For SrTiO3 (P4/mbm), the in-plane stress is to reach 3.011 GPa, within 0.600 GPa. The biaxial strain in the (110) plane needed for this is found with PET-OMAD-S+D3(BJ) calculations in UPET. The available runs are limited to -1.6, -0.8, +0.8 and +1.6 %.

Starting at -0.8 %, the value is -3.331 GPa.

The result so far is too low. Since more stretching needs more tensile stress, the next setting is +0.8 %. It gives 3.049 GPa.

This meets the target of 3.011 GPa within the tolerance. The search is complete.

Between the runs, an interpolation gives +0.790 % as the setting for exactly 3.011 GPa.